## Search for a given shear modulus among crystals of space group I4/mmm

The question was which of 14 crystals of space group I4/mmm had a shear modulus of 39.90 GPa, within 5.00 GPa. The shear modulus was calculated for one candidate at a time with PET-OMat-S+D3(BJ) in UPET. Below, each candidate is listed with its volume per atom, taken from earlier calculations.

| candidate | volume per atom (Å³) |
|---|---|
| Cs2Ca2BrCl5 | 32.31 |
| Cs5Sr2Sb3 | 47.77 |
| Sc2AlN3 | 10.39 |
| Ba4Sb2O | 36.12 |
| Sc4InN5 | 11.54 |
| Cs5Sr2Bi3 | 50.26 |
| Cs2Ca2Br5Cl | 35.87 |
| Hf2N2O | 17.17 |
| Y2ScAlN4 | 12.42 |
| Ba4Bi2O | 37.20 |
| K5Sr2As3 | 34.79 |
| Mg4ZnO5 | 9.47 |
| Ba4As2O | 32.95 |
| Sc2InN3 | 11.74 |

The search was guided by a trend seen earlier for crystals of space group I4/mmm: where the volume per atom was larger, the shear modulus was mostly lower.

The calculation for Cs2Ca2Br5Cl, the starting candidate, gave 12.61 GPa. The result was too low, so a crystal with a smaller volume per atom was taken next: Cs2Ca2BrCl5, whose volume per atom is 32.31 Å³. It gave 13.76 GPa. A candidate with a smaller volume per atom was needed because the result was too low. Hf2N2O, with 17.17 Å³, gave 37.47 GPa. The crystal therefore met the requirement, and the search stopped here.